## The biaxial strain in the (0001) plane at which V2SiC (R-3m) reaches a chosen density

I looked for the biaxial strain in the (0001) plane at which V2SiC (R-3m) has a density of 5.068 g/cm³, allowing 0.007 g/cm³ either way, using PBEsol in GPAW 26.7.0. Runs are possible only at the following settings: 0, +0.75, +1.5 and +2.25 %.

A first run at +1.5 % gave a value of 5.114 g/cm³. It is known that stretching a crystal usually lowers its density. As the value was too high, the next run used +2.25 %, and the result was 5.072 g/cm³. As this is within the tolerance, no further runs were needed. The search took two runs in total.